**Finding the strain along [110] under uniaxial stress that gives Ba2ZrTiO6 (P4/mmm) a chosen transverse strain**

This search looks for the strain along [110] under uniaxial stress that gives Ba2ZrTiO6 (P4/mmm) a transverse strain of -0.36 %, to within 0.04 %. Each run is a PBEsol calculation in Quantum ESPRESSO. Runs can be made at -1.5, -0.75, +0.75 and +1.5 % only.

A first calculation at -1.5 % yields 0.38 %. The last result was too high. In general, a crystal that is stretched in one direction usually shrinks across it. This led to +0.75 % as the next setting, with a result of -0.18 %.

A linear estimate from the last two runs puts the target near +1.47 %. The closest setting is +1.5 %, which gives -0.35 %. The result lies within the tolerance. No further runs were needed.